Runs with r2SCAN in GPAW were used to locate the strain along [010] under uniaxial stress at which the minimum direct gap of BaTi2PbO6 (Amm2) equals 2.937 eV to within 0.010 eV. Calculations can only be done at 0, +0.8, +1.6 and +2.4 %.

Starting at 0 %, the result is 2.838 eV. The opening run was at the limit of the settings and gave too low a value. All other settings are therefore on the same side, and +0.8 % came next. It returned 2.897 eV. Drawing a straight line through the last two results gives roughly +1.34 %. The next run is at +1.6 %, the nearest available setting, and gives 2.962 eV. There is no setting between +0.8 % and +1.6 %, and the target of 2.937 eV sits between their results without either being within the tolerance. The closest is +1.6 %, giving 2.962 eV. A linear estimate for the target is about +1.29 %.